## Target mean nearest-neighbour distance of Ag2SnPbO4 (P-6m2): search over the pressure

The pressure is varied until the mean nearest-neighbour distance of Ag2SnPbO4 (P-6m2) lies within 0.0030 Å of 2.1374 Å. The mean nearest-neighbour distance is obtained with r2SCAN in GPAW 26.7.0. Only the settings 0, 3, 6, 9 and 12 GPa are available for calculation.

Starting at 12 GPa, the result is 2.1001 Å.

The last result was too low. The relevant physical fact is that pressure usually brings the atoms closer together. Accordingly, 6 GPa was chosen next. This run gave 2.1273 Å.

A linear estimate from the last two runs places the target near 3.8 GPa. The run at 3 GPa, the nearest available setting, gives 2.1438 Å.

The search stops at the neighbouring settings 3 GPa and 6 GPa. The target of 2.1374 Å lies between the two results. Neither of them is within the tolerance. We report 3 GPa as the closest, with 2.1438 Å. A straight-line estimate between the two gives about 4.2 GPa.